**Search over biaxial strain in the (010) plane for a target mean nearest-neighbour distance of Al2Ga2InSb5 (Cm)**

Runs with PBE in VASP were carried out on Al2Ga2InSb5 (Cm) to find the biaxial strain in the (010) plane that gives a mean nearest-neighbour distance of 2.723 Å, within 0.002 Å. Runs are possible at 0, +0.8, +1.6 and +2.4 % and at no other settings.

A first run was made at 0 %, giving 2.708 Å.

The value obtained so far is too low. Since stretching a crystal usually moves its atoms apart, the next run is made with +0.8 %, which gives 2.720 Å.

The direction of the last step was correct, but it did not go far enough. At +1.6 %, further on, 2.729 Å was obtained.

No available setting meets the tolerance. The results for the neighbouring settings +0.8 % and +1.6 % enclose the target of 2.723 Å, and the closer of the two is obtained with +0.8 %, at 2.720 Å. Linear interpolation between them places the target at about +1.07 %.